Among 10 crystals of three elements, we looked for a crystal whose minimum direct gap came to 3.1 eV, to within 0.1 eV, running PBE+D3(BJ) in CP2K 2026.2 for one candidate at a time. We did not relax the structures in these runs. That had been done beforehand with PBEsol. The mean atomic mass of every candidate was already known and was listed as follows.

| candidate | structure | mean atomic mass (u) |
|---|---|---|
| GaInP2 | Pmn2_1 | 62 |
| NaCu7O4 | C2/m | 44 |
| NaInO2 | R-3m | 42 |
| CdPbS2 | R-3m | 96 |
| Na3SbO3 | I-43m | 34 |
| Al3AsP2 | Imm2 | 36 |
| MgCd3S4 | Cmmm | 61 |
| BPO4 | P1 | 18 |
| Ga3AsP2 | Cm | 58 |
| CsBr2Cl | P4/mmm | 82 |

We relied on a trend from earlier results for crystals of three elements: a higher mean atomic mass mostly came with a smaller minimum direct gap.

The first candidate was Al3AsP2, and its minimum direct gap came out as 1.7 eV. To bring the value up, the next pick had a lower mean atomic mass. It was BPO4, whose mean atomic mass was 18 u, and the result was 5.5 eV. From the last two results, a straight line gave about 29 u as the mean atomic mass to aim for. Among the remaining crystals Na3SbO3 was closest, at 34 u, and it gave 3.1 eV. That matched the target of 3.1 eV, and the search ended after three runs.